**Matching a target density among crystals of space group F-43m that contain oxygen**

Calculations with PBEsol+U in VASP 6.6.1 were made for one candidate after another, to find among 9 crystals of space group F-43m that contain oxygen one with a density of 6.71 g/cm³ within 0.20 g/cm³.

Each candidate was listed with its mean atomic mass, which was known beforehand.

```
candidate   mean atomic mass (u)
BaSrZrTiO6                    46
MgZnIr4O8                     70
TiSiO4                        23
ZnGa4CdO8                     42
CaSO4                         23
HgSO4                         49
BaSrZnTeO6                    51
MgZnRh4O8                     45
SnSiO4                        35
```

Since earlier results for crystals of space group F-43m that contain oxygen had mostly paired a higher mean atomic mass with a higher density, this relation was used to pick the next candidate.

Calculation began with CaSO4, whose density came out at 1.49 g/cm³. The result fell short of the target, and HgSO4, whose mean atomic mass was 49 u, was chosen for its higher mean atomic mass. It gave 3.31 g/cm³. A result that low called for a higher mean atomic mass. The next candidate, MgZnIr4O8, with a mean atomic mass of 70 u, gave 10.28 g/cm³. A result that high called for a lower mean atomic mass. The next candidate, BaSrZnTeO6, with a mean atomic mass of 51 u, gave 6.73 g/cm³. The result matched the target of 6.71 g/cm³ within the tolerance, so this crystal was the one sought.